Selecting from crystals of space group P2/m that contain nickel by Young's modulus

Calculations with EAM in LAMMPS 22 Jul 2025, done for one candidate at a time, are used to find which of 11 crystals of space group P2/m that contain nickel has a Young's modulus of 177 GPa, within 4 GPa.

Earlier calculations give the following values of mean nearest-neighbour distance for the candidates.

| candidate | mean nearest-neighbour distance (Å) |
|---|---|
| Co3Ni2Cu3 | 2.50 |
| FeNiPdPt | 2.60 |
| Co5NiCu2 | 2.50 |
| NiCu2Ag | 2.65 |
| CoNi2Cu | 2.50 |
| NiCu2Au | 2.60 |
| Fe3NiAu4 | 2.65 |
| Ni2AgAu | 2.69 |
| Fe3CoNi8 | 2.50 |
| Ni2CuAu5 | 2.70 |
| Ni3CuPt2 | 2.53 |

Earlier results for crystals of space group P2/m that contain nickel show that those with a larger mean nearest-neighbour distance mostly have a lower Young's modulus. This guides the choice of candidates. A first calculation, for NiCu2Au, yields a Young's modulus of 78 GPa. Too low. Moving to a smaller mean nearest-neighbour distance, the next choice is Co3Ni2Cu3 (2.50 Å), which yields 181 GPa. That is close enough to 177 GPa, so the search stops after two runs.